Finding the isotropic strain at which WSe2 (2H-MoS2 type) reaches a set minimum direct gap

At which isotropic strain does the minimum direct gap of WSe2 (2H-MoS2 type) reach 1.36 eV, within 0.02 eV? We answer this with PBE+D3(BJ) calculations in the unnamed plane-wave code. Only the settings 0, +1.22, +1.9 and +3.31 % are available, so the search is limited to these values.

At 0 %, the first result is 1.57 eV. The value from the first run, made at the extreme setting, is too high. With only one direction left, we take +1.9 % next. The result is 1.37 eV. The value lies within the tolerance of the target, so no further runs are needed.